The mean nearest-neighbour distance is calculated with PET-OMat-S in UPET for one candidate at a time, until one of 15 crystals that contain gallium gives 2.44 Å within 0.03 Å. Known values of the mean atomic mass for all candidates are as follows.

| candidate | structure | mean atomic mass (u) |
|---|---|---|
| Ga5InAs2P4 | Cm | 61.43 |
| GaIn3Bi2Sb2 | Cm | 134.46 |
| Al2GaAs3 | Imm2 | 58.08 |
| Sc2GaInO6 | R3 | 37.04 |
| AlGa3Sb2As2 | P3m1 | 78.69 |
| GaInP2 | Pmn2_1 | 61.62 |
| Al2GaAsN2 | Imm2 | 37.77 |
| Al7GaN8 | Pm | 23.17 |
| AlGaIn2Sb4 | Cm | 101.67 |
| Ga3FeO6 | R3 | 36.10 |
| ZrGa2 | Cmmm | 76.89 |
| Sc3Al3Ga2Ir | P-62m | 60.83 |
| Ga2InAs3 | Cmc2_1 | 79.84 |
| AlGa4InAs6 | P3m1 | 72.52 |
| Ga2SnTe | I-42d | 96.44 |

In choosing among the candidates, use is made of the observation that, for crystals that contain gallium, a higher mean atomic mass mostly goes with a larger mean nearest-neighbour distance.

Al7GaN8 is calculated first, giving 1.90 Å.

Since the value is too low, AlGa4InAs6 is calculated next for its higher mean atomic mass of 72.52 u. The result is 2.51 Å.

A straight line through the last two points meets the target at a mean atomic mass of about 66.86 u. The nearest remaining crystal is GaInP2 (61.62 u), which gives 2.43 Å.

With three runs made in total, this crystal is identified as the one sought.